For Si2GeO6 (C222), the aim is a lattice parameter a of 5.17 Å, within 0.01 Å. The question is what pressure gets there, and PET-OMat-S calculations in UPET answer it. The search is confined to 0, 3, 6 and 9 GPa, as these are the only settings at which runs can be made.

Starting at 9 GPa, the calculation gives 5.06 Å. The result so far is too low, and physics points the way: pressure usually shortens the lattice parameters. Moving accordingly to 6 GPa gives 5.09 Å. A straight line through the last two runs reaches the target at about -2.0 GPa. The nearest available setting is 0 GPa, which gives 5.17 Å. With that, the target of 5.17 Å is met within the tolerance after three runs.

Here are all of those runs side by side, in the order in which they were carried out.

| pressure (GPa) | a (Å) |
|---|---|
| 9 | 5.06 |
| 6 | 5.09 |
| 0 | 5.17 |